The exercise asked which of 14 crystals that contain aluminium had a formation energy of -0.98 eV/atom, within 0.10 eV/atom. The formation energy was calculated with PBEsol in VASP 6.6.1, one candidate at a time.

The table below lists the mean nearest-neighbour distance of each candidate, taken from earlier calculations.

| candidate | mean nearest-neighbour distance (Å) |
|---|---|
| Al2GaInSbAs5 (Cm) | 2.50 |
| GaAlP2 (Ima2) | 2.36 |
| TiMnAlPt (F-43m) | 2.59 |
| TaAlC2 (P6_3mc) | 2.02 |
| YAl2InN4 (Pmm2) | 2.11 |
| Al8AsP7 (P3m1) | 2.37 |
| La2ScAlO6 (P4/mcc) | 2.04 |
| ScAl2GaO6 (R3) | 1.90 |
| AlGaRu4O8 (F-43m) | 1.90 |
| Al3Ga4InSb8 (P1) | 2.66 |
| AlGa5N6 (Cm) | 1.93 |
| NbAlFe2 (Heusler) | 2.53 |
| Ta3AlC (Pm-3m) | 2.30 |
| ScAl3Ni2 (P-3m1) | 2.53 |

For crystals that contain aluminium, earlier results indicated that a larger mean nearest-neighbour distance mostly went with a higher formation energy. We used this to choose among the candidates.

The first candidate was GaAlP2, whose formation energy came out as -0.49 eV/atom. Being too high, the result led to the choice of Ta3AlC, a crystal with a smaller mean nearest-neighbour distance of 2.30 Å, which yielded -0.14 eV/atom. Contrary to the rule of thumb, the value for Ta3AlC lay further from the target, which showed that mean nearest-neighbour distance alone did not decide the outcome. We continued. Since the last result was too high, a candidate with a smaller mean nearest-neighbour distance was taken. For YAl2InN4 (2.11 Å), -0.95 eV/atom was obtained. This crystal met the target within the tolerance, and the search ended after three runs.